Our goal is to find, among 9 crystals that contain sulfur, a crystal with a Debye temperature of 389.57 K, to within 7.00 K. The Debye temperature is calculated with PBEsol in VASP 6.6.1, one candidate at a time. To guide the choice we have the mean atomic mass for all candidates, as listed here.

```
candidate   structure  mean atomic mass (u)
AlGa2Ag3S6       P31m                  56.9
AlInS3       P6_3/mmc                  47.6
ScMnS2         P4/mmm                  41.0
K2Y2SO3            Pm                  42.0
ZnCdHg2S4        Amm2                  88.4
NaLaS2           R-3m                  56.5
LaSc2S4Cl      P4/mmm                  49.1
Cd2SeS            R3m                  84.0
Ba4Te3S         Pm-3m                 120.5
```

For crystals that contain sulfur, earlier results suggest that a higher mean atomic mass mostly goes with a lower Debye temperature. That tells us which candidate to try. Starting with AlGa2Ag3S6, the Debye temperature is 301.99 K. With the value below the target, ScMnS2 is tried next for its lower mean atomic mass of 41.0 u. The result is 433.62 K. A straight line through the two latest results crosses the target at a mean atomic mass of about 46.3 u. So we pick AlInS3, with 47.6 u, and get 353.69 K. Linearly, the last two results point to a mean atomic mass near 44.6 u. The closest candidate still open is K2Y2SO3 at 42.0 u, which gives 384.90 K. This is the crystal we were looking for, so the search ends here.